Here the task is to pick, out of 10 crystals of space group P4mm, one whose density is 1.957 g/cm³, within 0.200 g/cm³. Each candidate is run separately with PBE in the unnamed code.

For all candidates, the mean atomic mass is known beforehand:

\begin{tabular}{lr}
\hline
candidate & mean atomic mass (u) \\
\hline
Be3W2N & 68 \\
Sc2GeSe & 60 \\
Na3TlC & 57 \\
Zn2CdO3 & 49 \\
S & 32 \\
LiBC3 & 11 \\
Be2Cd2S & 55 \\
ZrHfS3 & 73 \\
Al2BAs2 & 43 \\
MgIr4C3 & 104 \\
\hline
\end{tabular}

For crystals of space group P4mm, earlier results suggest that a higher mean atomic mass usually comes with a higher density, so the choice follows that trend. I began with Al2BAs2 and got a density of 4.071 g/cm³. With the last result too high, S follows (mean atomic mass 32 u, which is lower), and it gives 1.959 g/cm³. It falls within the tolerance, so the crystal has been found.